Selecting from crystals of three elements for a required formation energy

The aim is to find which of 16 crystals of three elements has a formation energy of −0.337 eV/atom to within 0.080 eV/atom. Candidates are taken one at a time and calculated with SevenNet-l3i5 in SevenNet.

We start from results that are already available. Earlier calculations give the following values of mean nearest-neighbour distance for the candidates.

| candidate | mean nearest-neighbour distance (Å) |
|---|---|
| NbNi2Rh (P4/mmm) | 2.6697 |
| CoPt2Si6 (Immm) | 2.3468 |
| Mn3Co4Ni (Amm2) | 2.4386 |
| Cd6TeS5 (P3m1) | 2.5852 |
| Sr2HfO4 (Pbam) | 2.2225 |
| Y2InN3 (Immm) | 2.3960 |
| Co2ReGe (Heusler) | 2.5369 |
| LaZn3Si2 (P6/mmm) | 2.7063 |
| NbVMo (I4mm) | 2.6869 |
| AlAsO4 (P3_221) | 1.7154 |
| CaIrS3 (Cmcm) | 2.4814 |
| TaPd3Rh5 (Imm2) | 2.7044 |
| HfTa5N6 (P-31m) | 2.2437 |
| TiGe3O6 (P4/mmm) | 2.0301 |
| GeSnO4 (I-4) | 1.7999 |
| NaAgO (half-Heusler) | 2.4708 |

Earlier results for crystals of three elements show that those with a larger mean nearest-neighbour distance mostly also have a higher formation energy. We used this to guide the choice of candidates.

For Cd6TeS5, the first candidate, the calculated formation energy is −0.595 eV/atom. Too low, so we move to a larger mean nearest-neighbour distance. The candidate NbVMo has 2.6869 Å and gives −0.080 eV/atom. The next candidate is chosen with a straight line through the last two results, which meets the target at a mean nearest-neighbour distance of about 2.6361 Å. This is closest to NbNi2Rh (2.6697 Å), which gives −0.328 eV/atom. This crystal is the one the search was after. Finding it took three runs in total.